### Dependence of the lattice thermal conductivity at 300 K of KMgF3 (cubic perovskite) on biaxial strain in the (001) plane

At what biaxial strain in the (001) plane does the lattice thermal conductivity at 300 K of KMgF3 (cubic perovskite) equal 6.04 W/(m K) to within 0.06 W/(m K)? This is determined by PET-OMat-S calculations in UPET. The set of permitted settings is restricted to -1.6, -0.8, 0, +0.8 and +1.6 %.

Run 1: at +1.6 %, result 5.22 W/(m K). With +0.8 %, the next run gives 5.49 W/(m K). This setting was chosen because the first run, made at the outermost available setting, gave a value below the target, which leaves settings on one side only. The linear estimate based on the last two runs is -0.83 %. At -0.8 %, the nearest setting available, the result is 6.05 W/(m K). The result lies within the tolerance, so the search ends here.